## Finding a crystal with a set density among crystals of space group P-4m2

This search covers 13 crystals of space group P-4m2 and looks for a density of 12.580 g/cm³ within 0.200 g/cm³, using PBE as implemented in VASP for one candidate after another.

Below is the mean atomic mass of each candidate, known before the search starts.

| candidate | mean atomic mass (u) |
|---|---|
| Mg2TeSe | 64 |
| Zr2HfGeS8 | 58 |
| HfNbSi2O8 | 38 |
| Ga4Sb3As | 90 |
| Fe3Pd3Pt2 | 110 |
| RbMgScN2 | 37 |
| ScNbO4 | 34 |
| Ba3Hf3Al2C2 | 103 |
| Ga2In4Sb3As3 | 99 |
| KCuTeN2 | 52 |
| Hf4Si2GeSnO16 | 51 |
| Cr2PCl | 43 |
| La2GaAgSb4 | 118 |

Among crystals of space group P-4m2, a higher mean atomic mass mostly goes with a higher density, according to earlier results. This tells us where to look first.

For KCuTeN2, the first candidate, the density is 4.286 g/cm³.

Too low. The next candidate is Fe3Pd3Pt2, with a higher mean atomic mass of 110 u, and it gives 12.676 g/cm³.

The result lies within the tolerance, so this crystal is the one we wanted.